Progress on matching a set longitudinal speed of sound among crystals of three elements

Our aim was to identify, among 10 crystals of three elements, a crystal with a longitudinal speed of sound of 4.96 km/s to within 0.09 km/s. Each candidate's longitudinal speed of sound was calculated in turn with MACE-MPA-0 in MACE 0.3.16. We started from the known mean atomic mass of all candidates, given in the table below.

| candidate | mean atomic mass (u) |
|---|---|
| Al3AsP2 (P3m1) | 36.30 |
| TaVN2 (P-6m2) | 64.98 |
| AlGa2As3 (Cc) | 65.20 |
| WMoN2 (P3m1) | 76.95 |
| WMo2Si6 (C222) | 60.47 |
| AlGaS3 (R-3) | 38.58 |
| Co6NiRu (Pmm2) | 64.17 |
| NbCo2Ru (P4/mmm) | 77.96 |
| TiAlCu2 (P4/mmm) | 50.49 |
| Ba2HfTe4 (I4/mmm) | 137.65 |

The selection was guided by the trend seen earlier for crystals of three elements, in which a higher mean atomic mass mostly comes with a lower longitudinal speed of sound.

For TiAlCu2, the first candidate, the longitudinal speed of sound turned out to be 5.82 km/s. Since the value lay above the target, the next candidate was AlGa2As3, which has a higher mean atomic mass of 65.20 u, and its calculation returned 5.03 km/s. That matches the target of 4.96 km/s, and the search was complete.